The search runs over 11 crystals that contain cerium. The target formation energy is -0.4217 eV/atom, within 0.1000 eV/atom. One candidate at a time gets a PBEsol calculation in VASP.

For each candidate, the mean atomic mass is already known. Here it is:

| candidate | mean atomic mass (u) |
|---|---|
| Ce2AlRuO6 (P4/mmm) | 50 |
| Ce3HfO8 (C2/m) | 61 |
| Ba2CeCrS6 (P4/mmm) | 66 |
| BaNaCeBiO6 (F-43m) | 61 |
| Ce2BeAs2Te (P-6m2) | 94 |
| CeHgSn (P6_3mc) | 153 |
| LaCeCo2Si2 (P4mm) | 76 |
| CeGa2Co2 (I4/mmm) | 79 |
| Ba2CeWS6 (P4/mmm) | 79 |
| LaCeSb2Te2 (P4mm) | 130 |
| CeLuO3 (P3m1) | 73 |

For crystals that contain cerium, a higher mean atomic mass mostly goes with a higher formation energy. That is what earlier results show. So it guides which candidate we pick.

The search begins with LaCeSb2Te2. Its formation energy is -1.2163 eV/atom. Below target. We go to CeHgSn, with its higher mean atomic mass of 153 u, and get -0.4570 eV/atom. That is close enough to the target. This crystal is the one, and it took two runs to find.